## Adjustment of the volume per atom of TiO2 (I4_1/amd) by variation of the share of Ti replaced by Si

This page records a search for the share of Ti replaced by Si that gives TiO2 (I4_1/amd) a volume per atom of 10.05 Å³, within 0.10 Å³. All runs were made with PET-MAD-S 1.6 in UPET. No settings other than 0, 25, 50, 75 and 100 % are accessible for the runs.

The first run is made at 100 %, and 8.51 Å³ is obtained. Too low a value was returned by the first run, made at an extreme setting. This left settings on a single side, of which 75 % was taken next. It gave 9.19 Å³. The linear estimate from the last two runs is about 43 %. At 50 %, the closest setting available, 9.98 Å³ is obtained. 9.98 Å³ at 50 % is within the tolerance, so the target is met.